Take 10 films with (001) faces. We look for a band gap of 1.1 eV, with a tolerance of 0.2 eV. We calculate one crystal after another with r2SCAN in VASP 6.6.1. First, the known values. Earlier calculations give each candidate's mean nearest-neighbour distance, as listed here.

```
candidate,crystal structure,film,mean nearest-neighbour distance (Å)
MgGeO3(001),Pnma,7.4 Å,1.90
SiO2(001),rutile,4.0 Å,1.65
CuP2(001),P2_1/c,6.9 Å,2.19
NbIrSi(001),Pnma,3.6 Å,2.43
ScTaO4(001),P2_1,5.1 Å,1.97
Cu2S(001),P4_32_12,7.8 Å,2.21
Ta4InTe4Se4(001),F-43m,11.0 Å,2.61
Zn2C(001),P4_2/mnm,4.9 Å,1.93
Al2Si2O7(001),C2/c,4.4 Å,1.62
LiScO2(001),P4_12_12,8.2 Å,1.92
```

Here is a rule of thumb for films with (001) faces. When the mean nearest-neighbour distance is larger, the band gap is mostly smaller. Earlier results support this, and we use it to choose.

The first candidate is LiScO2(001). Its band gap comes out at 3.9 eV. The result is too high, so the next mean nearest-neighbour distance should be larger. NbIrSi(001) has 2.43 Å. It gives 0.0 eV. Use the last two results for a linear estimate. It gives a mean nearest-neighbour distance near 2.29 Å. The best match left is Cu2S(001), at 2.21 Å, which gives 1.2 eV. This is close enough to 1.1 eV. So this crystal is the one we wanted.